The aim is a film height of 3.713 Å for Ti2Te3S (single layer), within 0.008 Å, and the biaxial strain in its plane needed for it is determined by calculation (WC, GPAW 26.7.0). Only the settings -3, -1.5, 0, +1.5 and +3 % are available for the runs.

A first run was made at 0 %, giving 3.791 Å. This value is too high, and from a single run the direction of the correction cannot be told, so a second run was made at +1.5 %. It gave 3.753 Å. The linear estimate based on the last two runs is about +3.1 %. Since +3 % is the nearest available setting, it was chosen, giving 3.708 Å. The value is accepted, since it falls within the tolerance of the target. The search ends after three runs.